Using PBE+D3 in GPAW 26.7.0, we calculate the electron affinity of 10 films with (11-20) faces that contain phosphorus one by one until a value of 5.1 eV, within 0.1 eV, turns up. All structures used here come from a prior relaxation with PBEsol.

The candidates and their band gap, as found in earlier calculations, are these:

| candidate | crystal structure | film | band gap (eV) |
|---|---|---|---|
| AlGa2SbP2(11-20) | P3m1 | 4.0 Å | 1.789 |
| AlGaInP3(11-20) | P3m1 | 7.9 Å | 1.358 |
| AlP(11-20) | wurtzite | 5.8 Å | 1.304 |
| GaIn2P3(11-20) | P3m1 | 6.1 Å | 0.601 |
| GaInBP3(11-20) | P3m1 | 7.5 Å | 0.909 |
| In2SbP(11-20) | R3m | 8.8 Å | 0.949 |
| GaInP2(11-20) | P3m1 | 8.0 Å | 1.705 |
| ZnGeAsP(11-20) | R3m | 3.9 Å | 1.176 |
| AlGa2P3(11-20) | P3m1 | 5.8 Å | 0.444 |
| BeSiP2(11-20) | R3m | 7.2 Å | 0.546 |

Earlier results for films with (11-20) faces that contain phosphorus point to a trend. A larger band gap mostly comes with a smaller electron affinity, so we pick candidates accordingly. We start with ZnGeAsP(11-20). Its electron affinity comes out as 4.2 eV. Because the result is too low, AlGa2P3(11-20) is calculated next. Its band gap of 0.444 eV is smaller, and it yields 5.0 eV. The value is within the tolerance, so the search ends with this crystal after two runs.